A band gap of 0.76 eV, within 0.01 eV, is targeted for B2SbAs (P-4m2) by varying the biaxial strain in the (100) plane. All runs were made in VASP with rev-vdW-DF2. It should be kept in mind that calculations are possible at 0, +1, +2 and +3 % and at no other settings.

At 0 %, a value of 0.82 eV is obtained. +1 % was taken next, giving 0.76 eV. This follows because the first run, made at an extreme setting, was too high, so only settings on one side were left. The target of 0.76 eV is thus met within tolerance, and the search stops here.